Problem: which of 12 crystals that contain carbon has a band gap of 6.659 eV within 0.200 eV? The band gap is calculated one candidate at a time with HSE06 in VASP 6.6.1. All calculations use structures previously relaxed with PBEsol.

The mean atomic mass of each candidate is already known and is listed below.

```
candidate   structure  mean atomic mass (u)
Li2MgC2O6         R-3                 14.38
SiSnC2            R3m                 42.70
Y3TlC           Pm-3m                 96.62
Mn2FeAs6C6      P-31m                 45.82
Ge3C5           P-43m                 34.74
TiSi2C3          P3m1                 23.34
YH3C3O6           R3m                 17.23
Si4GeC5           R3m                 24.50
Si2Ge2SnC        P3m1                 55.36
TiSi5C6          P3m1                 21.70
GdCN2F           Cmcm                 43.25
Al2CO           P-6m2                 20.49
```

The choice is guided by earlier results for crystals that contain carbon, in which a higher mean atomic mass was mostly accompanied by a smaller band gap. TiSi2C3 is calculated first. Its band gap is 1.927 eV. Since the value lies below the target, Li2MgC2O6 is chosen for its lower mean atomic mass of 14.38 u. It yields 6.545 eV. With this result the crystal matches the target of 6.659 eV within the tolerance, and the search stops.